**Screening crystals that contain carbon for a chosen density**

Question: which of the 12 crystals that contain carbon has a density of 10.10 g/cm³, within 0.20 g/cm³? I calculate the density with SevenNet-l3i5 in SevenNet 0.13.0, one candidate at a time. I already have the mean atomic mass for each of them:

| candidate | mean atomic mass (u) |
|---|---|
| HfCr2CN2 (I4/mmm) | 53.8 |
| InFe3C (Pm-3m) | 58.9 |
| Hf5CN4 (R-3m) | 96.0 |
| HfNbC2 (R-3m) | 73.9 |
| TmNi2B2C (I4/mmm) | 53.3 |
| WMoC (I-4m2) | 97.3 |
| RbCOF3 (P2_1/c) | 28.4 |
| HfNbAlC (P-3m1) | 77.6 |
| ZrAlWC (P-6m2) | 78.5 |
| TaNb2CN2 (I4mm) | 67.8 |
| TaNb2C3 (Immm) | 67.1 |
| Zr4C3N (Pm-3m) | 51.9 |

Earlier results for crystals that contain carbon show that those with a higher mean atomic mass mostly have a higher density. I use this to choose the next candidate.

First candidate: HfCr2CN2. Its density comes out as 8.70 g/cm³. Since the value is too low, I pick TaNb2C3, whose mean atomic mass is higher at 67.1 u. Result: 9.80 g/cm³. Linear estimate: a mean atomic mass of about 70.7 u. Among the remaining crystals TaNb2CN2 comes closest at 67.8 u. It gives 10.09 g/cm³. That is the one. I stop here.